### Search among crystals of space group P-6m2 for a target density of states near the Fermi level

Which of 11 crystals of space group P-6m2 has a density of states near the Fermi level of 0.393 states/eV per atom, within 0.020 states/eV per atom? The density of states near the Fermi level is calculated with LDA in Quantum ESPRESSO, one candidate at a time. Structures were relaxed beforehand with r2SCAN+D3(BJ). The mean atomic mass of each candidate is already known:

\begin{tabular}{lr}
\hline
candidate & mean atomic mass (u) \\
\hline
HfWTe2Se2 & 129 \\
HfZnGa2O6 & 48 \\
NbMoS4 & 53 \\
ReWSe2S2 & 99 \\
ZrReTe2S2 & 99 \\
Ga2CdSiO6 & 38 \\
TiWTe2Se2 & 107 \\
Ga2CuSiO6 & 33 \\
TaMoS4 & 68 \\
HfMoS4 & 67 \\
ZnGa2GeO6 & 37 \\
\hline
\end{tabular}

The choice is guided by earlier results for crystals of space group P-6m2: a higher mean atomic mass usually comes with a higher density of states near the Fermi level.

HfZnGa2O6 is calculated first and gives 0.111 states/eV per atom. The value falls short of the target, so the next candidate has a higher mean atomic mass. ReWSe2S2, at 99 u, gives 0.437 states/eV per atom. The value lies above the target, so TaMoS4 is chosen for its lower mean atomic mass, 68 u. It yields 0.406 states/eV per atom. This meets the target within the tolerance, so the search ends here with this crystal.